In this example we had 14 crystals of three elements and wanted to find one with a density of 5.0 g/cm³, within 0.2 g/cm³. We calculated the density with rev-vdW-DF2 in CP2K, one candidate at a time.

For every candidate, the mean atomic mass was known in advance. It is given in the table below.

| candidate | structure | mean atomic mass (u) |
|---|---|---|
| NbMoSe4 | Cm | 84 |
| Hf2P3I3 | Pm | 104 |
| Pd2SiSn | Pmn2_1 | 90 |
| Al2CdS4 | I-4 | 42 |
| SiGe3C4 | P3m1 | 37 |
| ScInN2 | P3m1 | 47 |
| Sc2GaN3 | I4/mmm | 34 |
| ScGaN2 | R-3m | 36 |
| HfWN2 | C2/m | 98 |
| PtSn3Se8 | C2/m | 99 |
| ZrSiO4 | Pmc2_1 | 31 |
| In3Cu5O4 | Cm | 61 |
| TiNiSn | half-Heusler | 75 |
| SrGeO3 | cubic perovskite | 42 |

We used a trend seen in earlier results for crystals of three elements: those with a higher mean atomic mass mostly had a higher density. This guided which candidate we picked. We started with TiNiSn. Its density was 7.1 g/cm³. We were above the target. Following the rule of thumb, we tried In3Cu5O4, whose mean atomic mass of 61 u is lower. The result was 6.1 g/cm³. Using a linear estimate from the last two results, we expected the target at a mean atomic mass of about 46 u. Among the remaining candidates, ScInN2 was nearest, at 47 u. It gave 5.1 g/cm³. This was the crystal we had been looking for, so the search stopped here.